The goal is a density of 7.28 g/cm³, within 0.20 g/cm³, among 10 crystals of space group Pmm2. We calculate candidates one by one with PBE+D3(BJ) in the unnamed code.

The following table gives the mean atomic mass, known in advance, for each candidate.

| candidate | mean atomic mass (u) |
|---|---|
| AlB3SbN3 | 27.90 |
| Sn3PbO4 | 78.42 |
| NbMo3S8 | 53.10 |
| W3MoSe8 | 106.60 |
| TaVS5 | 56.03 |
| TaMo3S8 | 60.44 |
| Al2B2AsN3 | 24.07 |
| AlB3AsN3 | 22.04 |
| VMo3S8 | 49.61 |
| ZnSn3O4 | 60.69 |

We choose candidates using a trend from earlier results for crystals of space group Pmm2: where the mean atomic mass is higher, the density is mostly higher.

For VMo3S8, the first candidate, we get 4.85 g/cm³.

This is too low, so we move to a crystal with a higher mean atomic mass: ZnSn3O4, with 60.69 u. It gives 5.79 g/cm³.

A straight line through the last two results puts the target at a mean atomic mass of about 78.25 u. Of the crystals left, Sn3PbO4 comes nearest, with 78.42 u. It gives 7.16 g/cm³.

So this crystal is the one we look for, found after three runs.